Screening crystals that contain germanium by volume per atom

We want to find, among 11 crystals that contain germanium, one with a volume per atom of 10.92 Å³ give or take 0.30 Å³. Each candidate is calculated in turn using the unnamed code with r2SCAN.

The table below lists the mean atomic mass of each candidate, which is already known.

| candidate | structure | mean atomic mass (u) |
|---|---|---|
| ZnGeO2 | R-3m | 42.50 |
| Mg2GeO4 | P-3m1 | 26.46 |
| GeSnO2 | R-3m | 55.83 |
| V2GeC | C2/m | 46.63 |
| PtGe2 | fluorite | 113.45 |
| TiTaSi3Ge | C2 | 64.28 |
| Ag2GeS3 | Cmc2_1 | 64.09 |
| Ag2GeO3 | Pmmn | 56.06 |
| NiPt7Si7Ge | Pm | 105.84 |
| SrCuPdGe2 | I-4m2 | 80.57 |
| Mo3Ge | P6_3/mmc | 90.12 |

Among crystals that contain germanium, a higher mean atomic mass has mostly gone with a larger volume per atom in earlier results, and the search uses this to choose candidates.

We start with Mo3Ge, which gives 15.24 Å³.

That is too high, so we move to a crystal with a lower mean atomic mass: Ag2GeO3, at 56.06 u. It gives 13.72 Å³.

We need to come down, so we try Mg2GeO4, whose mean atomic mass of 26.46 u is lower. The calculation gives 10.98 Å³.

Since the value is within the tolerance, this is the crystal the search was meant to find.